### Tuning the mean nearest-neighbour distance of MgCdTe2 (I-42d) by share of Te replaced by Se

For MgCdTe2 (I-42d), I need the share of Te replaced by Se that brings the mean nearest-neighbour distance to 2.8343 Å, within 0.0100 Å. The runs use PET-OMat-S in UPET. The available settings are 0, 25, 50, 75 and 100 %, and nothing in between.

The first run, at 50 %, gives 2.6907 Å. That is below the target. I cannot yet tell the direction, so I run 25 % as well. Result: 2.7159 Å. Right way, too small a step. I try 0 %, which gives 2.8318 Å. That is within the tolerance, so I stop here.